### Tuning the volume per atom of HfWN2 (P-6) by share of Hf replaced by Zr

Which share of Hf replaced by Zr gives HfWN2 (P-6) a volume per atom of 11.52 Å³, within 0.01 Å³? This is determined with PBE in CP2K. The available settings are limited to 0, 33.3, 66.7 and 100 %.

A first run at 66.7 % yields 11.68 Å³.
This is too high, and one run does not show which way to go. A second run at 33.3 % gives 11.62 Å³.
The step moved toward the target but fell short. At 0 % the result is 11.52 Å³.
That is close enough to the target, so the search stops here.